Selection from crystals of space group R3m that contain phosphorus by bulk modulus

Which of 9 crystals of space group R3m that contain phosphorus has a bulk modulus of 63.98 GPa, within 1.00 GPa, is examined here with PET-OMat-S in UPET, the bulk modulus being calculated for one candidate at a time.

Earlier calculations provide the volume per atom for each candidate, as summarized below.

| candidate | volume per atom (Å³) |
|---|---|
| Ga7Sb6P | 28.7 |
| Al5As4P | 23.0 |
| CdSnSbP | 31.3 |
| In4CdP4Se | 27.1 |
| Al5Sb2P3 | 24.3 |
| K4CdAsP | 38.2 |
| Al3In2As3P2 | 24.6 |
| GaIn4P5 | 25.3 |
| Al5AsP4 | 21.4 |

The choice of candidates was guided by earlier results for crystals of space group R3m that contain phosphorus, according to which those with a larger volume per atom mostly show a lower bulk modulus. The search is begun with Al5As4P, giving 70.28 GPa. The value is too high, and Al3In2As3P2, having a larger volume per atom of 24.6 Å³, is therefore examined. It gives 63.21 GPa. The target of 63.98 GPa is reached within the tolerance, and the search was completed after two runs with this crystal.